Among 17 crystals that contain zinc, we want one whose longitudinal speed of sound is 4.42 km/s, within 0.09 km/s. The longitudinal speed of sound comes from PBEsol calculations in GPAW 26.7.0, one crystal at a time. Each candidate has a known mean atomic mass. You find it in the following table.

| candidate | mean atomic mass (u) |
|---|---|
| ZnCd3TeSe2S (Amm2) | 90.03 |
| MgZnSn (half-Heusler) | 69.46 |
| Zn3CdO4 (Amm2) | 46.57 |
| ZnCd2Te3 (P3m1) | 112.17 |
| ZnSe (wurtzite) | 72.18 |
| MgZnCdTe3 (P3m1) | 97.48 |
| ZnIr (CsCl type) | 128.80 |
| LiZnSb (half-Heusler) | 64.69 |
| Zn2CdTe2Se (I-4m2) | 96.22 |
| MgZnSe2 (P6_3mc) | 61.91 |
| LiZn (Fd-3m) | 36.16 |
| LiZnPSe4 (I-4) | 59.88 |
| Zn2InCuS4 (I-42m) | 54.67 |
| V2ZnCdO7 (C2) | 35.61 |
| Mg3ZnO4 (Pm-3m) | 25.29 |
| VZn3 (Cu3Au type) | 61.77 |
| Zn3SnSe2S2 (Cmm2) | 67.11 |

Earlier results for crystals that contain zinc show a pattern. Those with a higher mean atomic mass mostly have a lower longitudinal speed of sound. This guides our choice.

We start with MgZnSn. Its longitudinal speed of sound comes out as 4.09 km/s. This falls short. We try VZn3, with a lower mean atomic mass of 61.77 u. It gives 5.55 km/s. A straight line through the last two results reaches the target at a mean atomic mass of about 67.72 u. The nearest remaining candidate is Zn3SnSe2S2, with 67.11 u. We get 3.90 km/s. The result is too low. Next comes a crystal with a lower mean atomic mass. We take MgZnSe2 (61.91 u) and get 4.38 km/s. So this crystal is the one we wanted. We stop.